# Thickness of a film with (110) faces as a means of fixing the mean nearest-neighbour distance of BN (zinc blende)

Target: a mean nearest-neighbour distance of 1.514 Å ± 0.002 Å for BN (zinc blende). Parameter varied: thickness of a film with (110) faces. Method: PBE, VASP 6.6.1. The protocol allows calculations at 3.8, 6.4, 9 and 11.5 Å and at no intermediate or further settings.

The first run is made at 3.8 Å and gives 1.488 Å. Since the result at the extreme setting was already too low, the search continues on the one remaining side with 9 Å, which gives 1.527 Å. With the target lying between the results at 3.8 Å and 9 Å, a run at 6.4 Å follows, returning 1.513 Å. This meets the target of 1.514 Å within the tolerance, and the search stops here.